Our question is this: which biaxial strain in the (001) plane brings the minimum direct gap of AlP (zinc blende) to 2.825 eV, to within 0.030 eV? To find out, we run calculations with PBE in GPAW 26.7.0. Only the settings -1.5, 0, +1.5 and +3 % can be used for the runs, so we have to pick from this list.

At +3 %, the first calculation gives 2.623 eV. Here is what we know so far: the first run used the end of the range, and its value is too low. The remaining settings all lie on one side of it. Trying +1.5 % next, we get 2.838 eV.

Good, that lies within the tolerance of the target value. The search ends here. An interpolation between the runs puts the exact value of 2.825 eV at about +1.59 %.